At what share of As replaced by P does the volume per atom of Ga2SbAs (P3m1) reach 24.883 Å³, within 0.070 Å³? Calculations with r2SCAN in the unnamed plane-wave code answer this. The available settings are 0, 33.3, 66.7 and 100 %. No others can be computed.

A first calculation at 33.3 % gives 25.302 Å³. The result lies above the target. Which way to move is not yet clear, so a second run follows at 100 %. It gives 24.394 Å³.

The linear estimate from the last two runs is about 64 %. We take 66.7 %, the nearest available, and obtain 24.839 Å³. That is within the tolerance, so no further run is needed. Total: three runs.

Below is every run so far, listed in order of execution.

| share replaced (%) | volume per atom (Å³) |
|---|---|
| 33.3 | 25.302 |
| 100 | 24.394 |
| 66.7 | 24.839 |